Finding the biaxial strain in the (0001) plane that gives CaPd5 (P6/mmm) a chosen strain normal to the plane

The aim here is to find the biaxial strain in the (0001) plane at which CaPd5 (P6/mmm) has a strain normal to the plane of 1.231 %, within 0.100 %. The strain normal to the plane was calculated with r2SCAN in the unnamed plane-wave code. Runs could be performed only at -1.6, -0.8, +0.8 and +1.6 %.

We started at -0.8 %, which gives 0.609 %. Our value is too low. We know that a crystal that is stretched in a plane usually gets thinner across it, so the next setting to try is -1.6 %, and it yields 1.227 %. With this, the target of 1.231 % is met within the tolerance, and the search is finished after two runs.